For MgO2 (Pa-3), we look for the strain along [001] under uniaxial stress at which the density equals 3.36 g/cm³ to within 0.01 g/cm³. Each run uses HSE06 in the unnamed code. The available runs cover -3, -1.5, 0, +1.5 and +3 % and no other settings.

The first run, at 0 %, gives 3.31 g/cm³. So far the result is too low. It is known that stretching a crystal usually lowers its density. This points to −1.5 % as the next setting, which yields 3.34 g/cm³. From the last two runs, a linear estimate gives −2.5 %. At −3 %, the closest available setting, the result is 3.36 g/cm³. This is within the tolerance, so the search stops here.